## Mean nearest-neighbour distance of Ba2NaLiH6 (Fm-3m) as a function of share of Ba replaced by Sr

We want the share of Ba replaced by Sr at which Ba2NaLiH6 (Fm-3m) has a mean nearest-neighbour distance of 2.156 Å, to within 0.004 Å. The runs below use SevenNet-l3i5 in SevenNet. Keep in mind that the calculations are available at 0, 25, 50, 75 and 100 % and at no other settings.

Run 1 is at 25 % and yields 2.131 Å.

Since the value is too low and one run says nothing about direction, we add a run at 0 %, which yields 2.155 Å.

This falls inside the tolerance, so no further runs are needed. In total the search took two runs.